Tuning the minimum direct gap of Si3Ge (P3m1) through the biaxial strain in the (0001) plane

We determine, through calculations with r2SCAN in GPAW, the biaxial strain in the (0001) plane at which the minimum direct gap of Si3Ge (P3m1) equals 1.33 eV within 0.02 eV. Only the settings -3, -2, -1 and 0 % were available for the calculations, and any answer must be drawn from them.

The first run, at −1 %, gives 1.15 eV. That value falls short of the target, but one run alone does not tell which way to move, so we add a run at −3 %, which gives 1.34 eV. The result falls within the tolerance, which ends the search after two runs.